The task: find one of 13 germanium vacancies whose defect formation energy is 8.75 eV, within 0.40 eV. We calculate candidates one by one with PBEsol in VASP 6.6.1. Here is the outward shift of the neighbours of each candidate, as known from earlier calculations.

```
candidate,crystal structure,defect,mean outward shift of neighbours (Å)
Pt4Si3Ge,Pmn2_1,"Ge vacancy, cell of 31 atoms",-0.07
Si3Ge2SnC2,R3m,"Ge vacancy (3-fold site), cell of 31 atoms",-0.47
Ge2SiN4,Cc,"Ge vacancy (site 1 of 2), cell of 27 atoms",-0.02
Li4GeO4,Cmcm,"Ge vacancy, cell of 35 atoms",0.07
Ge3N4,P31c,"Ge vacancy (site 2 of 2), cell of 27 atoms",0.05
Si3Ge3Sn2,Cm,"Ge vacancy (next to 2 Ge and 2 Si), cell of 31 atoms",-0.58
SiGe5N8,Pm,"Ge vacancy (site 1 of 5), cell of 27 atoms",0.01
TiNiGe,Pnma,"Ge vacancy, cell of 23 atoms",-0.13
SiGeO4,Cmmm,"Ge vacancy, cell of 23 atoms",0.07
GeC,R3m,"Ge vacancy (site 4 of 5), cell of 29 atoms",0.17
Si3Ge3N8,Pm,"Ge vacancy (site 2 of 3), cell of 27 atoms",0.08
MgGeO3,R32,"Ge vacancy, cell of 39 atoms",0.20
HfSiGe2O8,Cmmm,"Ge vacancy, cell of 23 atoms",0.15
```

For germanium vacancies, earlier results link the two properties: when the outward shift of the neighbours is larger, the defect formation energy is mostly higher. We choose candidates with this in mind.

The Ge vacancy in Si3Ge2SnC2 goes first. It gives 1.20 eV. The value falls short. We choose the Ge vacancy in SiGe5N8, whose outward shift of the neighbours of 0.01 Å is larger. The calculation yields 9.46 eV. A straight line through the last two results puts the target at an outward shift of the neighbours of about -0.03 Å. The Ge vacancy in Ge2SiN4 comes nearest among those left, with -0.02 Å. It gives 8.52 eV. That matches the target of 8.75 eV, and we stop here after three runs.